## Searching crystals that contain selenium for a target band gap

Question: which of 13 crystals that contain selenium has a band gap of 2.398 eV, within 0.080 eV? The band gap is calculated one candidate at a time with WC in Elk. Structures were relaxed beforehand with PBEsol. Already available for all candidates is the mean atomic mass:

| candidate | structure | mean atomic mass (u) |
|---|---|---|
| FeSeS | P2/m | 55.63 |
| Ge3TeSeS | P3m1 | 76.09 |
| Zn2Cd2Te2SeS | P3m1 | 90.23 |
| Cs2YAsSe | P-6m2 | 101.72 |
| CdHgSeS | P3m1 | 106.01 |
| NaYSe2 | R-3m | 67.46 |
| HgSe | zinc blende | 139.78 |
| Zn2TeSe | P-4m2 | 84.33 |
| Cd2SeS | P6_3mc | 83.96 |
| Na2Se | antifluorite | 41.65 |
| Pb6SeS5 | P-3m1 | 123.54 |
| Na2MgSeS | I2_12_12_1 | 36.26 |
| Cd2SeS | P-4m2 | 83.96 |

In earlier results for crystals that contain selenium, mean atomic mass and band gap mostly move in opposite directions: a higher mean atomic mass goes with a smaller band gap. The next candidate is chosen on that basis.

Run 1, Pb6SeS5: 0.174 eV. Below target. Next is Na2Se, with a lower mean atomic mass of 41.65 u: 1.980 eV. To bring the value up, Na2MgSeS is chosen for its lower mean atomic mass (36.26 u). Result: 2.439 eV. This crystal is the one that was looked for, and the search ends.